**A crystal with a given minimum direct gap among crystals of three elements**

Search over 8 crystals of three elements for a minimum direct gap of 2.22 eV within 0.10 eV. Method: r2SCAN+D3(BJ) in GPAW 26.7.0, one candidate per run. Each structure was first relaxed with PBEsol. Already available for all candidates is the mean atomic mass:

```
candidate  structure  mean atomic mass (u)
LiCu3O2         R-3m                 38.26
CaIF          P4/nmm                 61.99
ZnGeO3           R3c                 37.20
AlPO4            I-4                 20.33
CsLiGe2         Imm2                 71.28
MgGeN2         I-42d                 31.24
NaCaSb        P4/nmm                 61.61
SrMg2Bi2       P-3m1                110.84
```

Guide: for crystals of three elements, earlier results show a smaller minimum direct gap mostly where the mean atomic mass is higher. The first candidate is AlPO4, with a minimum direct gap of 6.43 eV. Above the target, so a higher mean atomic mass is needed: CsLiGe2, at 71.28 u, gives 0.71 eV. By a straight line through the last two results, the target lies at a mean atomic mass of about 57.83 u, so NaCaSb (61.61 u) is next: 1.71 eV. Too low, hence ZnGeO3, with mean atomic mass 37.20 u, which is lower. It gives 2.23 eV. So this crystal is the one sought.